### Finding a target Debye temperature among crystals of space group R-3

The aim was to find which of 10 crystals of space group R-3 had a Debye temperature of 337.49 K, within 9.00 K. The Debye temperature was calculated for one candidate at a time with PET-OMat-S in UPET 0.3.1.

The mean nearest-neighbour distance of each candidate was known from earlier calculations and is listed below.

```
candidate     mean nearest-neighbour distance (Å)
MgTiSe3                                     2.553
La2AlFeO6                                   2.032
Li2TaSbO6                                   1.981
MnCoC2O6                                    1.475
TaW6                                        2.753
Al10CuMo                                    2.734
Mg3FeS8                                     2.242
HfNiO3                                      2.042
Ba2Zr2Hf3O12                                2.134
ZrV6N7                                      1.976
```

Among crystals of space group R-3, a larger mean nearest-neighbour distance mostly went with a lower Debye temperature in earlier results, and the search made use of this. The first calculation, for Li2TaSbO6, gave a Debye temperature of 593.57 K. Since the value was too high, TaW6 was calculated next, as its mean nearest-neighbour distance of 2.753 Å was larger. The result was 334.73 K. This crystal satisfied the target within the tolerance, and no further candidates were checked.